I searched 12 films that contain silicon for a work function of 3.8 eV, allowing 0.1 eV. The calculations were made with LDA in Quantum ESPRESSO 7.5, one candidate after another.

The table below lists the mean nearest-neighbour distance of each candidate, as known from earlier calculations.

| candidate | crystal structure | film | mean nearest-neighbour distance (Å) |
|---|---|---|---|
| VSi2(001) | Fddd | 8.3 Å | 2.4342 |
| NbSiC2(10-10) | P6_3mc | 8.3 Å | 1.9095 |
| Ba3Sr2Si10(11-20) | – | 10 Å, Sr at the surface | 2.6990 |
| TiSi(001) | Pnma | 9.8 Å | 2.4293 |
| MnCoSi(010) | Pnma | 7.1 Å | 2.2760 |
| SiC(11-20) | R-3m | 9.2 Å | 1.6778 |
| Ti4CuSi3(001) | – | 10 Å, Cu at the surface | 2.4193 |
| Ti3Mo2Si5(010) | – | 10 Å, Mo at the surface | 2.6008 |
| Pt2SiGe(100) | Pmn2_1 | 5.4 Å | 2.3892 |
| CoNiSi4(11-20) | R-3m | 3.7 Å | 2.2571 |
| Zr2Ti3Si5(010) | – | 10 Å, Zr at the surface | 2.6119 |
| Ta2Si(101) | I4/mcm | 9.7 Å | 2.5480 |

In earlier results for films that contain silicon, the mean nearest-neighbour distances and work functions mostly move in opposite directions, a larger mean nearest-neighbour distance going with a smaller work function. I used this when choosing among the candidates. The first calculation, for CoNiSi4(11-20), gave 4.9 eV. Since this exceeds the target, I turned to a crystal with a larger mean nearest-neighbour distance, namely Ba3Sr2Si10(11-20) (2.6990 Å), and obtained 3.7 eV. This is the crystal I was looking for, so the search ends here.